We have 13 point defects in crystals that contain nitrogen and want one with a maximum gap near the Fermi level of 1.9 eV, give or take 0.1 eV. The maximum gap near the Fermi level is calculated with r2SCAN, using VASP, for one crystal at a time.

The following table gives the distance to the site's neighbours for each candidate, as obtained in earlier calculations.

\begin{tabular}{lrrr}
\hline
candidate & crystal structure & defect & mean distance to neighbours (Å) \\
\hline
SiGe5N8 & I-4 & 6.25\% O & 1.975 \\
AlIn5N6 & R3 & 8.33\% O & 2.169 \\
Si2N2O & Cmc2\_1 & Ge-doped, cell of 30 atoms & 1.800 \\
MgSiN2 & Pna2\_1 & Sb-doped, cell of 32 atoms & 2.404 \\
InAlN2 & P3m1 & O-doped, cell of 36 atoms & 2.113 \\
NaSnN & P6\_3mc & In-doped, cell of 24 atoms & 2.190 \\
AlBN2 & Pm & S-doped, cell of 32 atoms & 1.962 \\
GaAl3N4 & Pm & Mg-doped, cell of 32 atoms & 2.041 \\
ScAl2InN4 & I-4 & Pb-doped, cell of 32 atoms & 2.307 \\
GaIn5N6 & P31m & Pb-doped, cell of 36 atoms & 2.274 \\
GaN & wurtzite & Hf-doped, cell of 36 atoms & 2.040 \\
BaHfN2 & P4/nmm & P-doped, cell of 32 atoms & 2.421 \\
SiGe4SnN8 & C2/m & 6.25\% C & 2.042 \\
\hline
\end{tabular}

We can use what is known about point defects in crystals that contain nitrogen. In earlier results, those with a larger distance to the site's neighbours mostly had a smaller maximum gap near the Fermi level, and we choose the next candidate accordingly.

We begin with AlIn5N6 with 8.33% O, which gives 0.2 eV. The result is below the target, so the next candidate should have a smaller distance to the site's neighbours. We take S-doped AlBN2, whose distance to the site's neighbours is 1.962 Å, and get 1.9 eV. This crystal is the one we were looking for, since its result lies within the tolerance of the target.